## A search over crystals that contain oxygen for a set density

The task is to find, among 14 crystals that contain oxygen, a crystal whose density is 4.725 g/cm³. A deviation of 0.200 g/cm³ is allowed. The calculations use PBE in GPAW, one crystal after another.

For every candidate we already know the mean atomic mass. The table gives it.

```
candidate             structure  mean atomic mass (u)
Ba2HfO4                  I4/mmm                    74
MoTeO6                   P4/mmm                    40
YAlO3          cubic perovskite                    33
Ta2O5                      Pmm2                    63
Nb2O5                    I4/mmm                    38
BaNbCrPbO6                F-43m                    59
Ba2O3                    I4_1md                    65
Sr4ZrHfTi2O12            I4/mmm                    45
YScO3                       R3c                    36
Hf2AlAgO6                P4/mmm                    59
SiGe2SnO8                    P2                    35
Ti2GePbO6                  I4mm                    47
RuBiO3                      R3c                    72
TlBiSeO                  P4/mmm                   127
```

What do earlier results tell us? For crystals that contain oxygen, the density is mostly higher when the mean atomic mass is higher. We pick candidates with this in mind. First we calculate TlBiSeO. This gives 8.742 g/cm³. The result lies above the target. So we turn to Ba2HfO4, which has a lower mean atomic mass of 74 u. Its value is 7.145 g/cm³. This is too high. So we pick a crystal with a lower mean atomic mass: Nb2O5, with 38 u. It gives 3.326 g/cm³. Fit a straight line to the last two results. The target then lies at a mean atomic mass of roughly 51 u. So we take Ti2GePbO6, whose mean atomic mass is 47 u. It gives 5.616 g/cm³. A linear estimate from the last two results gives a mean atomic mass of about 43 u. Among the crystals left, Sr4ZrHfTi2O12 is nearest, at 45 u. There we get 5.658 g/cm³. The value for Sr4ZrHfTi2O12 went away from the target. The mean atomic mass is clearly not the only factor. The search continues. We are too high. A crystal with a lower mean atomic mass should help. MoTeO6 has 40 u and gives 4.835 g/cm³. So this is the crystal we wanted. The search took six runs.